### Target density for ZrO2 (P4_2/nmc) and the share of Zr replaced by Sn that gets there

Aim: find the share of Zr replaced by Sn at which ZrO2 (P4_2/nmc) has a density of 5.9 g/cm³, within 0.1 g/cm³. The runs use mBEEF in VASP. For reference, the available settings are 0, 25, 50, 75 and 100 %, and no others.

We begin at 100 %, which gives 7.3 g/cm³. Value too high on the first run, at the limit of the range. With only one side left to try, 75 % is the obvious next step. It returns 6.9 g/cm³. That step helped but fell short, and the next run goes on to 25 %. Result: 6.3 g/cm³. Right direction, too short a step. Moving on to 0 % gives 6.0 g/cm³. Inside the tolerance, so no further runs are needed. Four runs in all.

Full list of runs, earliest at the top:

```
share replaced (%)  density (g/cm³)
100                             7.3
75                              6.9
25                              6.3
0                               6.0
```